Target density of states near the Fermi level within crystals of two elements

Looking for a density of states near the Fermi level of 0.13 states/eV per atom within 0.02 states/eV per atom among 12 crystals of two elements, calculating one candidate at a time with PBE+D3 in GPAW 26.7.0.

From earlier calculations we already know the mean nearest-neighbour distance for every candidate. Here they are:

```
candidate  structure  mean nearest-neighbour distance (Å)
BaSn            Cmcm                               3.3065
BaHg       CsCl type                               3.5941
CdSe       NiAs type                               2.8479
CdTe       rock salt                               3.0183
InSe       rock salt                               2.9285
LiHg       CsCl type                               2.8416
SrHg       CsCl type                               3.4245
LiAg2          P-3m1                               2.7007
NaIn2         I4/mmm                               3.2519
SiS2        P6_3/mmc                               2.3675
Ag2H       CdI2 type                               2.1357
CeN        rock salt                               2.5088
```

In earlier results for crystals of two elements, those with a larger mean nearest-neighbour distance mostly showed a higher density of states near the Fermi level. So we lean on the mean nearest-neighbour distance when choosing.

Starting with LiAg2: 0.27 states/eV per atom. Too high, so we chose SiS2, with a smaller mean nearest-neighbour distance of 2.3675 Å. It gives 0.12 states/eV per atom. That matches 0.13 states/eV per atom within the tolerance, so this is our crystal.